## Finding the isotropic strain that gives BeSe (zinc blende) the band gap I want

The question is at which isotropic strain the band gap of BeSe (zinc blende) reaches 2.96 eV, within 0.02 eV, and PBE calculations in the unnamed code are used to find it. The choice is restricted to -1.99, -0.91, 0, +0.61 and +5.35 %, since those are the only settings at which runs can be made.

The search begins at 0 %, which gives 2.67 eV. The result lies below the target, and a second run at -1.99 % is needed to see which way the value moves. It comes out at 2.54 eV. A straight line through the last two runs reaches the target at about +4.44 %. The nearest available setting is +5.35 %, which gives 2.95 eV. This is close enough to the target of 2.96 eV, and the search ends after three runs.